To find the biaxial strain in the (0001) plane that gives GaAlP2 (R3m) a density of 3.321 g/cm³ (within 0.010 g/cm³), we ran a series of LDA calculations in GPAW. Keep in mind that the calculations are available at -4.5, -3, -1.5 and 0 % and at no other settings.

The first run, at 0 %, gives 3.240 g/cm³.

At this point the result is too low. It is known that stretching a crystal usually lowers its density. Following that, the next run uses -3 %, and the value there is 3.399 g/cm³.

The last two runs suggest, by a straight line, a setting of about -1.5 %. At -1.5 %, the closest available, the result is 3.319 g/cm³.

This is acceptably close to the target of 3.321 g/cm³, so the search is complete.